To identify, among 13 films that contain nickel, a crystal with a maximum atomic spin moment of 2.784 μB to within 0.100 μB, PBE calculations in Quantum ESPRESSO are carried out for one candidate after another. Earlier calculations give the density of states near the Fermi level of each candidate, as listed in the table below.

| candidate | crystal structure | film | DOS within 0.2 eV of the Fermi level (states/eV per atom) |
|---|---|---|---|
| MnNiP(010) | Pnma | 6.9 Å | 0.8 |
| NiMoSi(110) | half-Heusler | 9.9 Å | 1.1 |
| Fe2Co2NiPt(110) | P4/mmm | 6.1 Å | 0.9 |
| FeCo2Ni2(110) | I4/mmm | 7.0 Å | 1.2 |
| Ni5Pd(100) | C2/m | 12.4 Å | 1.8 |
| Fe5Ni(010) | Cmmm | 12.1 Å | 1.0 |
| MnAlNiSi(110) | F-43m | 8.0 Å | 0.4 |
| MnInNi2(110) | Heusler | 8.6 Å | 0.6 |
| NiPd(100) | Pmmn | 8.1 Å | 1.8 |
| Ni3Pt2Si(110) | – | 12 Å, Si at the surface | 1.1 |
| Fe3Ni2(100) | C2/m | 11.6 Å | 1.0 |
| Ni3Pd2(110) | I4/mmm | 7.6 Å | 1.7 |
| MnFeNi4Si2(110) | – | 8 Å, Fe at the surface | 0.8 |

The choice is guided by earlier results for films that contain nickel, in which the maximum atomic spin moment is mostly smaller where the density of states near the Fermi level is higher.

For Ni5Pd(100), the first crystal calculated, the maximum atomic spin moment is 0.825 μB.

The value lies below the target, and NiMoSi(110), whose density of states near the Fermi level of 1.1 states/eV per atom is lower, is tried next. The result is 0.702 μB.

With NiMoSi(110), the value has moved in the wrong direction, so factors other than the density of states near the Fermi level must play a part. The search goes on. To raise the result, a candidate with a lower density of states near the Fermi level is needed, and MnAlNiSi(110) (0.4 states/eV per atom) is calculated next, giving 3.036 μB.

Of the candidates not yet calculated, MnInNi2(110), with a density of states near the Fermi level of 0.6 states/eV per atom, lies nearest to the linear estimate of 0.5 states/eV per atom. It gives 3.727 μB.

The calculation for MnInNi2(110) runs counter to the rule of thumb and takes the result further from the target. Clearly, the density of states near the Fermi level is not the whole story, and the search continues. Being too high, the result points towards a higher density of states near the Fermi level. The choice falls on Fe5Ni(010) (1.0 states/eV per atom), which gives 2.807 μB.

This crystal therefore meets the requirement, and the search is complete.